The question is at which biaxial strain in the (11-20) plane the strain normal to the plane of Ta4CN (P312) reaches 0.786 %, within 0.100 %. I answered it with PET-MAD-S 1.6 calculations in UPET 0.3.1. Runs are possible only at -1.6, -0.8, +0.8 and +1.6 %.

The first run, at +0.8 %, gives −0.721 %. The value so far is too low. Since a crystal that is stretched in a plane usually gets thinner across it, the next run was −0.8 %, which gave 0.718 %. That is within the tolerance of the target, so the search ends here.